Selecting among films with (110) faces by ionisation energy

To find which of 12 films with (110) faces has an ionisation energy of 4.83 eV within 0.08 eV, candidates are calculated singly with r2SCAN in the unnamed code. The following values of mean nearest-neighbour distance come from earlier calculations on the candidates.

| candidate | crystal structure | film | mean nearest-neighbour distance (Å) |
|---|---|---|---|
| AlGaInP3(110) | C222_1 | 5.3 Å | 2.364 |
| AlN(110) | zinc blende | 9.3 Å | 1.841 |
| In2SbP(110) | – | 8 Å, Sb at the surface | 2.587 |
| CdSiBi2(110) | I-42d | 6.9 Å | 2.711 |
| CdPb4Te5(110) | I4/m | 7.1 Å | 2.944 |
| ZnCdO2(110) | P4/mmm | 6.9 Å | 2.160 |
| SrF2(110) | fluorite | 6.1 Å | 2.445 |
| ThBaTe4(110) | C2/m | 17.1 Å | 3.118 |
| YPO4(110) | I4_1/amd | 4.9 Å | 1.664 |
| MgO(110) | rock salt | 10.4 Å | 2.045 |
| YScInN3(110) | I4mm | 7.0 Å | 2.248 |
| Y2Si2O7(110) | C2/m | 10.8 Å | 1.733 |

Earlier data on films with (110) faces show that the ionisation energy is mostly lower where the mean nearest-neighbour distance is larger. This holds for films with (110) faces and directs the search.

The first candidate is AlN(110), with an ionisation energy of 5.83 eV.

The result exceeds the target. YScInN3(110), whose mean nearest-neighbour distance is larger at 2.248 Å, follows and gives 3.78 eV.

A straight line through the last two points suggests a mean nearest-neighbour distance of about 2.040 Å, so MgO(110), with 2.045 Å, is next. It gives 4.83 eV.

The search ends with this crystal, which meets the target of 4.83 eV after three runs.